To find the pressure at which Rb2Se (antifluorite) has a minimum direct gap of 3.1 eV (within 0.1 eV), I ran a series of r2SCAN calculations with VASP 6.6.1. Keep in mind that the available settings are limited to 0, 1, 2 and 4 GPa.

The search begins at 0 GPa, which gives 2.5 eV. The first run used the setting at the very end of the range, and its result was too low, so the search continued with the settings on the only side left, beginning with 1 GPa. It gave 2.7 eV. Since the value moved the right way but fell short, 2 GPa comes next and gives 2.8 eV. Following a linear estimate based on the last two runs, the target lies near 5.0 GPa. The nearest available choice, 4 GPa, gives 3.1 eV. That meets the target within the tolerance, so we can stop here.